One of 8 crystals that contain selenium is wanted with a band gap of 3.155 eV, within 0.100 eV. Candidates are calculated one at a time with HSEsol, using VASP 6.6.1. These calculations started from structures already relaxed with PBEsol. Each candidate comes with a known mean atomic mass, collected in the table below.

<table>
<tr><th>candidate</th><th>structure</th><th>mean atomic mass (u)</th></tr>
<tr><td>ZnPb4Te4Se</td><td>R3m</td><td>148</td></tr>
<tr><td>MgZnSe2</td><td>R-3m</td><td>62</td></tr>
<tr><td>Zn6Se5S</td><td>P3m1</td><td>68</td></tr>
<tr><td>Cr2GaCuSe6</td><td>R3</td><td>71</td></tr>
<tr><td>MoSeO</td><td>P4/nmm</td><td>64</td></tr>
<tr><td>ScTlSeS</td><td>P2/m</td><td>90</td></tr>
<tr><td>Ca2SeO</td><td>P4/mmm</td><td>44</td></tr>
<tr><td>Hg5TeSe4</td><td>I-4m2</td><td>145</td></tr>
</table>

For crystals that contain selenium, previous calculations show that those with a higher mean atomic mass usually have a smaller band gap, and the search makes use of this trend.

The calculation begins with ScTlSeS and returns 0.765 eV. Since the value is below the target, the search moves to a crystal with a lower mean atomic mass, namely Ca2SeO (44 u), which gives 3.143 eV. That falls inside the tolerance, so this is the crystal the search set out to find.